The aim is to identify, among 8 crystals that contain bromine, a crystal with a band gap within 0.06 eV of 1.41 eV. The band gap is obtained with r2SCAN in VASP 6.6.1 for a single candidate at a time.

Earlier calculations provide the formation energy for every candidate. These values are given in the following table.

```
candidate         formation energy (eV/atom)
NaCuBr2 (R-3m)                        −1.065
Li4I3Br (Pm-3m)                       −1.567
K2SeBr6 (Fm-3m)                       −1.130
CsScPBr (R3m)                         −1.471
Cs2SeBr6 (Fm-3m)                      −1.221
Na2BrN (P-6m2)                        −0.903
MnH4Br2O2 (C2/m)                      −1.175
Rb2SeBr6 (Fm-3m)                      −1.174
```

Among crystals that contain bromine, a higher formation energy has generally gone together with a smaller band gap in earlier results, and the search makes use of this.

1. Starting with Cs2SeBr6, one obtains a band gap of 2.10 eV.
2. This is too high, so a crystal with a higher formation energy is taken next: K2SeBr6, whose formation energy is −1.130 eV/atom. It gives 1.87 eV.
3. Drawing a straight line through the last two points, one expects the target at a formation energy of roughly −0.948 eV/atom. Na2BrN, with −0.903 eV/atom, lies nearest to this and yields 0.00 eV.
4. On a linear estimate from the two most recent results, the target corresponds to a formation energy near −1.074 eV/atom. The closest remaining candidate is NaCuBr2, at −1.065 eV/atom. Its result is 1.81 eV.

The search ends without a match. From the results so far and the rule that guided the search, the wanted crystal should have a formation energy between −1.065 eV/atom and −0.903 eV/atom. None of the untried candidates falls in that range. The closest result was that of NaCuBr2, at 1.81 eV.